Sought here is the biaxial strain in the (0001) plane that gives Li16Ta2N8O (R-3) a mean nearest-neighbour distance of 2.016 Å within 0.001 Å. The values come from PBE in VASP. Runs are possible only at -1.5, -0.75, 0, +0.75 and +1.5 %.

The search begins at 0 %, with a result of 2.010 Å.

So far the result is too low. Because stretching a crystal usually moves its atoms apart, the search turns to +0.75 %. The run there gives 2.016 Å. The target of 2.016 Å is met within the tolerance, and the search is complete after two runs.